This example shows how to search for the share of P replaced by As that brings the volume per atom of CdSnP2 (I-42d) to 25.7 Å³, within 0.2 Å³. Each run is a PET-OMAD-S calculation in UPET. Runs are possible at 0, 25, 50, 75 and 100 %, and at no other settings in between or beyond these.

Our first calculation is at 75 %. The result is 27.2 Å³. Since the result is too high and one point tells us nothing about the direction, we add a run at 50 %. This gives 26.5 Å³. If we draw a straight line through the last two results, it meets the target at roughly 21 %. We therefore run at 25 %, the closest available setting, and get 25.7 Å³. This is near enough to 25.7 Å³, so we stop after three runs.

The runs discussed above are collected in the table below, in the order in which they were carried out.

\begin{tabular}{lr}
\hline
share replaced (\%) & volume per atom (Å³) \\
\hline
75 & 27.2 \\
50 & 26.5 \\
25 & 25.7 \\
\hline
\end{tabular}